ZnPtO3 (Cmcm): setting the lattice parameter b by pressure

At which pressure does the lattice parameter b of ZnPtO3 (Cmcm) reach 9.54 Å, within 0.01 Å? We answer this with SevenNet-l3i5 calculations in SevenNet. Runs are only possible at the settings 0, 2, 4 and 6 GPa.

We start at 0 GPa and obtain 9.68 Å.

So far the result is too high. It is known that pressure usually shortens the lattice parameters, so 4 GPa is the next setting to try. It gives 9.58 Å.

A linear estimate from the last two points puts the target near 5.6 GPa. We run at 6 GPa, the closest setting, and get 9.54 Å.

This is within the tolerance, so the search ends.